Goal: find the strain along [010] under uniaxial stress that gives Fe3CoB4 (Pm) a mean nearest-neighbour distance of 1.953 Å, to within 0.001 Å. Each run is a SevenNet-l3i5 calculation in SevenNet. We can only run the calculations at -3.6, -2.4, -1.2 and 0 %.

Starting at 0 % yields 1.956 Å.

The value so far is too high. Since stretching a crystal usually moves its atoms apart, the next setting is −2.4 %. It gives 1.947 Å.

A straight line through the last two runs reaches the target near −0.8 %. The closest available setting is −1.2 %, which gives 1.953 Å.

This lies within the tolerance of the target. The search took three runs.